Locating the biaxial strain in the (100) plane at which Ta5NbPtIr (Pmm2) reaches a target volume per atom

Calculations with PBE in SIESTA determine the biaxial strain in the (100) plane at which Ta5NbPtIr (Pmm2) has a volume per atom of 17.71 Å³, to within 0.05 Å³. Runs are available only at -1, 0, +1 and +2 %.

First run, at 0 %: 17.31 Å³. Stretching a crystal usually gives it more volume. With the value too low, the next run uses +2 % and gives 17.83 Å³. Target between 0 % and +2 %. Intermediate run at +1 %: 17.57 Å³. No setting meets the tolerance. The target 17.71 Å³ lies between the results of the neighbouring settings +1 % and +2 %, but neither is close enough. The closest is +2 %, at 17.83 Å³. Linear interpolation between the two reaches the target at about +1.5 %.

The following table lists each of the runs above in the order in which they were carried out.

| strain (%) | volume per atom (Å³) |
|---|---|
| 0 | 17.31 |
| 2 | 17.83 |
| 1 | 17.57 |